## Finding the biaxial strain in the (0001) plane that gives Al2GaInO6 (P-3m1) a chosen density

This section looks for the biaxial strain in the (0001) plane that gives Al2GaInO6 (P-3m1) a density of 5.23 g/cm³, allowing a tolerance of 0.01 g/cm³. The calculations were carried out with MACE-MPA-0 in MACE. For this part of the report, the only settings that could be modelled were -0.8, 0, +0.8 and +1.6 %.

Starting at 0 % gives a value of 5.27 g/cm³. It is known that stretching a crystal usually lowers its density. As the result up to this point was too high, this pointed towards +1.6 %, which gave 5.17 g/cm³.

A straight line through the last two runs reaches the target at about +0.64 %. The nearest available setting is +0.8 %, which gives 5.22 g/cm³. This is within the tolerance, so the search ended here.